## Screening crystals of space group I4mm for a chosen maximum zone-centre phonon frequency without LO shift

Among 12 crystals of space group I4mm, we look for a maximum zone-centre phonon frequency without LO shift of 666 cm⁻¹ within 20 cm⁻¹. Candidates are run one after another, with MACE-MPA-0 in MACE 0.3.16. The table lists the volume per atom of each candidate from earlier calculations.

| candidate | volume per atom (Å³) |
|---|---|
| Ba4BiPS | 41.80 |
| BaPdSiGe2 | 21.67 |
| Ca3HfGeO7 | 13.00 |
| Pb5Te2SeS2 | 31.73 |
| Ca3Zr2Te3S4 | 29.64 |
| BaTiCuO4 | 13.12 |
| HfWO5 | 19.97 |
| CoPdRuSi6 | 14.64 |
| SmCuBiO4 | 13.98 |
| CoPtRuSi6 | 14.73 |
| Ba4BiPSe | 44.62 |
| Ba4BiPO | 35.58 |

In crystals of space group I4mm, a lower maximum zone-centre phonon frequency without LO shift mostly goes with a larger volume per atom, according to earlier results. This guides the search.

The first candidate is Ba4BiPO. Its maximum zone-centre phonon frequency without LO shift comes out as 269 cm⁻¹. Since the result is too low, the next candidate has a smaller volume per atom: CoPdRuSi6, at 14.64 Å³, giving 353 cm⁻¹. This is too low, so we pick a crystal with a smaller volume per atom: Ca3HfGeO7, at 13.00 Å³. It gives 760 cm⁻¹. Too high. Next is SmCuBiO4, whose volume per atom is larger, at 13.98 Å³. The result is 460 cm⁻¹. Too low. Next is BaTiCuO4, whose volume per atom is smaller, at 13.12 Å³. The result is 661 cm⁻¹. This crystal is the one we were looking for.